A target density among crystals of three elements

Using EAM in LAMMPS 22 Jul 2025, we go through 10 crystals of three elements one at a time, looking for a density of 16.185 g/cm³ within 0.300 g/cm³. Each candidate's mean atomic mass is known in advance, and the table lists it.

```
candidate  structure  mean atomic mass (u)
Co2Cu2Ag         R3m                    71
TaWMo           Cmmm                   154
Co3Cu2Pt3        R3m                   111
FeCo2Ni5          Pm                    58
CoNi9Pt2      P4/mmm                    81
Au3Pt3Mo2       P4mm                   171
NiCu3Pt         P3m1                    89
NiCu2Ag          R3m                    73
Fe3Co3Ni2       Pmmm                    58
Fe2Pd3Pt3       P4mm                   127
```

Among crystals of three elements, a higher mean atomic mass mostly goes with a higher density, according to earlier results. That helps us pick the next candidate.

1. Starting with Co2Cu2Ag, we get 9.111 g/cm³.
2. That is too low, so next we take a crystal with a higher mean atomic mass: TaWMo, whose mean atomic mass is 154 u. It gives 15.520 g/cm³.
3. Going by a straight line through the last two points, a mean atomic mass of about 163 u should hit the target. The nearest candidate left is Au3Pt3Mo2 (171 u), giving 17.305 g/cm³.

Let's close this search. Our rule and the runs so far tell us the right crystal should sit between 154 u and 171 u in mean atomic mass. There is no remaining candidate in that interval. Of everything we computed, TaWMo came closest, with 15.520 g/cm³.